The aim is a minimum direct gap of 2.30 eV for Al3AsP2 (P3m1), within 0.01 eV, and the setting to vary is the shear strain between [11-20] and [1-100]. Each run is a PBEsol calculation in VASP. The runs I have available cover 0, +1.12, +2.25 and +3.38 % and nothing in between.

The first run, at +3.38 %, gives 2.19 eV. My first run used a setting at one end of the range, and the value came out too low. That leaves settings on one side only, so I try +1.12 % next, which gives 2.30 eV. This is close enough to the target of 2.30 eV, and the search ends after two runs.